Calculations with r2SCAN+rVV10 in VASP are used to find the biaxial strain in the (11-20) plane at which AlInO3 (R3m) attains a band gap of 2.973 eV, to within 0.004 eV. Runs can be carried out at -3, -2, -1 and 0 %, and at no other setting.

The first run, at 0 %, gives 2.889 eV.

The value from the first run, made at the end of the available range, is too low. The search accordingly moves to the settings that remain on one side, beginning with -1 %, which gives 2.937 eV.

The last two runs, joined by a straight line, point to roughly -1.8 %. At -2 %, the closest setting that can be used, the result is 2.959 eV.

Following a straight line through the two latest results leads to about -2.6 %. The nearest setting, -3 %, produces 2.972 eV.

This satisfies the tolerance, which concludes the search.